## Finding the biaxial strain in the (0001) plane that gives TaNbW5Mo (R3m) a chosen density

At what biaxial strain in the (0001) plane does the density of TaNbW5Mo (R3m) reach 16.876 g/cm³, to within 0.030 g/cm³? We answer this with PBEsol calculations in VASP 6.6.1. Since calculations could be done at -1.6, -0.8, 0, +0.8 and +1.6 % only, the question must be answered among these values.

At 0 %, the starting point, the result is 16.662 g/cm³. With the value too low, the relevant fact is that stretching a crystal usually lowers its density. Accordingly the next run uses -0.8 %, giving 16.800 g/cm³. From a straight line through the two latest points, the target should lie at roughly -1.24 %. A run at -1.6 %, the nearest setting to this, yields 16.934 g/cm³. Here the search finds no suitable setting. 16.876 g/cm³ falls between the results of -1.6 % and -0.8 %, two neighbouring settings, and both lie outside the tolerance. The closest result is that of -1.6 %, namely 16.934 g/cm³, and a linear interpolation suggests -1.25 %.